The question for TiS2 (Fd-3m) is at which strain along [001] under uniaxial stress its mean nearest-neighbour distance reaches 2.3534 Å, within 0.0005 Å. We are answering it with GFN1-xTB calculations in tblite. We can carry out the calculations at -2.4, -1.6, -0.8 and 0 %, and at no other settings.

At 0 %, the starting point, the result is 2.3594 Å. So far the result is too high. Since stretching a crystal usually moves its atoms apart, we moved to -0.8 % next, and that gave 2.3565 Å. A linear estimate from the last two runs points to about -1.66 %. The nearest available setting is -1.6 %, and it gives 2.3531 Å. This is close enough to the target of 2.3534 Å, and we stop after three runs.